For ZrTiPb2O6 (P4mm), find the biaxial strain in the (001) plane that gives an effective hole mass of 0.609 mₑ, to within 0.004 mₑ. You compute each setting with GLLB-SC in GPAW 26.7.0. A separate r2SCAN relaxation fixed the crystal structures before this step. Only the settings -1.2, 0, +1.2 and +2.4 % are available for runs.

The first run, at 0 %, gives 0.635 mₑ.

Too high, and with only one point you cannot tell the direction. The next run, at +1.2 %, gives 0.691 mₑ.

The value moved away from the target. You switch to -1.2 % on the other side and get 0.610 mₑ.

With this result the search is complete.